## Finding the volume per atom that gives BiTe (CsCl type) the wanted pressure

Using PBE in the unnamed plane-wave code, we look for the volume per atom at which the pressure of BiTe (CsCl type) equals -2.1 GPa to within 0.4 GPa. Keep in mind that calculations are available only at 28.316, 28.766, 29.964, 31.163, 32.062 and 32.961 Å³, so the answer has to be one of these settings.

Starting at 29.964 Å³, we find 0.0 GPa. So far the result is too high. Recall that a smaller volume means a higher pressure. Following that, we try 32.062 Å³ next and obtain -3.1 GPa. A linear estimate from the last two points puts the target near 31.39 Å³. We take the closest setting, 31.163 Å³, and obtain -1.9 GPa. That is close enough to the target of -2.1 GPa, and the search ends after three runs.